This search covers 9 films with (110) faces. The goal is a maximum atomic spin moment of 1.85 μB, within 0.10 μB. Candidates are calculated one at a time with PBE in Quantum ESPRESSO.

For each candidate, the density of states near the Fermi level is already known from previous calculations. The table collects them.

| candidate | crystal structure | film | DOS within 0.2 eV of the Fermi level (states/eV per atom) |
|---|---|---|---|
| Co2Cu(110) | I4/mmm | 3.6 Å | 1.4 |
| MnNi2(110) | I4/mmm | 7.5 Å | 1.1 |
| MnFeCoPt(110) | P4mm | 4.1 Å | 0.6 |
| ZrMnInAu(110) | P4mm | 4.9 Å | 0.8 |
| AlFe3(110) | Fm-3m | 8.1 Å | 1.0 |
| Ni3Pd2(110) | I4/mmm | 3.8 Å | 1.8 |
| Co2Pd(110) | I4/mmm | 7.5 Å | 1.1 |
| VCo2Si(110) | Heusler | 8.0 Å | 0.8 |
| Fe2CoNi(110) | P4/mmm | 4.1 Å | 0.7 |

The choice is guided by earlier results for films with (110) faces. In those, the density of states near the Fermi level and the maximum atomic spin moment mostly move in opposite directions. A higher density of states near the Fermi level therefore points to a smaller maximum atomic spin moment.

AlFe3(110) is calculated first. Its maximum atomic spin moment is 2.55 μB. The result is above the target. The next candidate should have a higher density of states near the Fermi level. We take MnNi2(110), whose density of states near the Fermi level is 1.1 states/eV per atom. It gives 3.74 μB. The result for MnNi2(110) moved away from the target. This goes against the rule of thumb. So the density of states near the Fermi level is not all that counts. We continue the search. We are above the target. Next is Ni3Pd2(110), with a higher density of states near the Fermi level of 1.8 states/eV per atom. Its result is 0.89 μB. We are below the target. Next is Co2Cu(110), with a lower density of states near the Fermi level of 1.4 states/eV per atom. Its result is 1.87 μB. This is the crystal we were looking for. The search stops here.